Target for KSn2AsBr2 (P-6m2): a mean nearest-neighbour distance of 3.043 Å, within 0.002 Å. I change the shear strain between [0001] and [11-20] and calculate each setting with PBEsol in GPAW. Runs are possible at 0, +1.2, +2.4 and +3.6 % and at no other setting.

At +3.6 % the result is 3.032 Å.

My starting point was already at the end of the range, and the result there was too low. That leaves only one direction to go, so the next run was +2.4 %, which gave 3.042 Å. This is within tolerance, so the search ends after two runs.